Which thickness of a film with (110) faces gives HfSiO4 (I4_1/amd) the wanted electron affinity

The task is to find the thickness of a film with (110) faces at which HfSiO4 (I4_1/amd) has an electron affinity of 2.89 eV, to within 0.03 eV. The calculations use HSE06@PBE in GPAW 26.7.0. The geometries used here come from earlier relaxations with PBEsol. The calculations can be set up for the following settings and no others: 4.7, 7, 9.3 and 11.6 Å.

At 4.7 Å, the first calculation yields 3.33 eV.

The first result, taken at an end of the range, was too high. This leaves only one direction open. Running with 7 Å gives 3.05 eV.

Still on the same side of the target, we go on to 11.6 Å. This gives 2.80 eV.

Between 7 Å and 11.6 Å the target must be reached, so 9.3 Å comes next. It gives 2.88 eV.

The value is close enough to the target, so the search ends after four runs.